This entry looks for a density of 13.05 g/cm³, to within 0.30 g/cm³, among 11 crystals of three elements, calculating one candidate at a time with PET-MAD-S 1.6 in UPET. Already available for every candidate is the mean atomic mass, listed here.

| candidate | mean atomic mass (u) |
|---|---|
| Pt2SiPb (Pmc2_1) | 156 |
| LiSn2As2 (R-3m) | 79 |
| Ga3AsN2 (Imm2) | 52 |
| Si3GeO8 (P2/m) | 24 |
| ZrHfSi4 (Pmma) | 64 |
| HfZn3Ga3 (R-3m) | 83 |
| YNi2P2 (I4/mmm) | 54 |
| Zn2SeS (Pmc2_1) | 60 |
| Ta2GeSn (P3m1) | 138 |
| Ag2BrCl (Fd-3m) | 83 |
| Ta2NbC3 (Immm) | 82 |

Previous data on crystals of three elements link a higher mean atomic mass to a higher density in most cases, and that steers which candidate comes next. Starting with ZrHfSi4, the result is 6.44 g/cm³. With the value too low, Ta2GeSn comes next for its higher mean atomic mass of 138 u, and it gives 10.22 g/cm³. Below target, so the next pick is Pt2SiPb, whose mean atomic mass, 156 u, is higher. Result: 13.19 g/cm³. Found it. This crystal meets the tolerance after three runs.